# Candidates among crystals that contain nitrogen for a set band gap

Among 15 crystals that contain nitrogen, we look for one with a band gap of 4.45 eV ± 0.20 eV. Candidates are calculated one by one with PW91 in GPAW. Before these calculations, the structures were relaxed with PBEsol.

Known values of mean atomic mass for all candidates:

```
candidate          mean atomic mass (u)
AlB5N6 (R3)                       13.76
Ga2InN3 (P3m1)                    49.38
AlIn2Sb2N (Cm)                    85.69
Sc2InN3 (I4/mmm)                  41.13
Al4PN3 (P3m1)                     22.62
HfTi2NbN4 (P4mm)                  52.89
Na2Li2ScNbN4 (Pm)                 25.38
SrCaZnN2 (Cmcm)                   44.22
ScAlN2 (R-3m)                     24.99
ZrMoN2 (P-3m1)                    53.80
GaB3P2N2 (Amm2)                   24.01
AlIn3N4 (C2/m)                    53.43
Si3N4 (P6_3/m)                    20.04
Li4ScNbN4 (P2/m)                  22.16
Zr3Hf2TiN6 (P3m1)                 63.55
```

Among crystals that contain nitrogen, a higher mean atomic mass has mostly gone with a smaller band gap in earlier results, and the search uses this. The search starts with Ga2InN3, which yields 0.53 eV. The result lies below the target. A crystal with a lower mean atomic mass comes next, AlB5N6 (13.76 u), and gives 5.25 eV. A straight line through the last two results puts the target at a mean atomic mass of about 19.80 u. Of the remaining candidates, Si3N4 comes nearest (20.04 u) and gives 4.32 eV. That matches the target of 4.45 eV, and the search among the crystals stops here.